Here we go through 9 films with (11-20) faces, calculating the electron affinity of one at a time with PBE in GPAW 26.7.0, until one reaches 4.555 eV within 0.040 eV. We took the structures as relaxed with PBEsol and did not relax them again. The table below lists the band gap of each candidate, taken from earlier calculations.

```
candidate        crystal structure   film  band gap (eV)
CdHgSeS(11-20)                 R3m  4.2 Å           1.71
Al2SbP(11-20)                  R3m  4.1 Å           1.87
AlGaSbAs(11-20)               P3m1  6.3 Å           0.50
MnHgTe2(11-20)                 R3m  4.5 Å           0.28
Al2GaSb3(11-20)               P3m1  4.3 Å           1.35
NaBiSe2(11-20)                 R3m  4.9 Å           1.45
Zn2SeS(11-20)                  R3m  3.9 Å           2.93
Ag2IBr(11-20)                  R3m  6.7 Å           1.95
AlIn2As3(11-20)               P3m1  6.3 Å           0.44
```

Earlier results for films with (11-20) faces show that those with a larger band gap mostly have a smaller electron affinity. This guides the choice of candidates.

1. Our first choice is Ag2IBr(11-20), with a result of 3.758 eV.
2. The result is below the target. Next is AlGaSbAs(11-20), with a smaller band gap of 0.50 eV, which gives 4.529 eV.

This crystal is the one we were looking for.